Our task is to find the biaxial strain in the (111) plane at which RbZnF3 (cubic perovskite) has a volume per atom of 15.03 Å³, within 0.01 Å³. We shall do this by running PBE calculations in CP2K 2026.2. Only the following settings are available for the runs: 0, +0.5, +1 and +1.5 %.

Starting at 0 %, we obtain 14.84 Å³.

So far the value is too low. Since stretching a crystal usually gives it more volume, the next setting to try is +0.5 %, which gives 14.94 Å³.

Fitting a straight line to the last two runs puts the target at about +0.95 %. Running at the nearest available setting, +1 %, we obtain 15.03 Å³.

The result is close enough to the target value of 15.03 Å³, so no further runs are needed.